We search 10 crystals with the rock-salt structure for an elastic constant C11 of 663.1 GPa, allowing a deviation of 20.0 GPa. The calculations, one candidate at a time, use r2SCAN+SOC in the unnamed code.

The following table shows the volume per atom for each candidate, as obtained in earlier calculations.

\begin{tabular}{lr}
\hline
candidate & volume per atom (Å³) \\
\hline
SnS & 24.44 \\
HfN & 11.57 \\
InN & 12.61 \\
NbN & 10.73 \\
NbC & 11.25 \\
InSb & 28.27 \\
SnTe & 32.29 \\
InP & 20.70 \\
SnSe & 27.18 \\
InAs & 22.92 \\
\hline
\end{tabular}

For crystals with the rock-salt structure, earlier results suggest that a larger volume per atom mostly goes with a lower elastic constant C11. This trend helps us decide which candidate to try next. The calculation for SnS, our first candidate, yields 144.2 GPa. That falls short of the target, so we move to NbN, which has a smaller volume per atom of 10.73 Å³. The calculation gives 678.1 GPa. That makes this crystal the one sought, and no further candidates need to be checked.